One at a time, 10 crystals that contain nitrogen are calculated with PBEsol in VASP 6.6.1 until one has a Young's modulus of 398.93 GPa, within 10.00 GPa.

From earlier calculations, the candidates have the following values of formation energy.

| candidate | formation energy (eV/atom) |
|---|---|
| TiIn3N4 (Pm-3m) | -0.146 |
| TiMoN (R3m) | -0.925 |
| AlGaB2N4 (Amm2) | -0.893 |
| Li9PN2 (R-3m) | -0.419 |
| Y2Sc2InN5 (C2/m) | -1.514 |
| HfTi2CN2 (P3m1) | -1.616 |
| ScAlN2 (Pmmn) | -1.657 |
| CaMoN2 (P6_3/mmc) | -1.116 |
| AlTlPN (Pmc2_1) | -0.211 |
| LuInN2 (I4_1/amd) | -0.882 |

Earlier results for crystals that contain nitrogen show that those with a higher formation energy mostly have a lower Young's modulus. This guides the choice here, though the rule is drawn from crystals that contain nitrogen only.

1. TiMoN is calculated first and gives 166.84 GPa.
2. Since the value is too low, ScAlN2 is chosen for its lower formation energy of -1.657 eV/atom. Its result is 397.79 GPa.

That result meets the target of 398.93 GPa, and the search stops after two runs.